Nb5CN4 (R-3m): pressure required for a specified volume per atom

For Nb5CN4 (R-3m), the pressure is varied until the volume per atom reaches 10.772 Å³ within 0.010 Å³. All runs use r2SCAN in VASP 6.6.1. Calculations can be performed at 0, 1.5, 3 and 6 GPa only.

The first run, at 0 GPa, gives 10.870 Å³.

3 GPa is chosen next because the value is too high and pressure lowers the volume per atom. The calculation returns 10.768 Å³.

The target of 10.772 Å³ is met within the tolerance after two runs.

Interpolation between the runs places the exact value of 10.772 Å³ at about 2.88 GPa.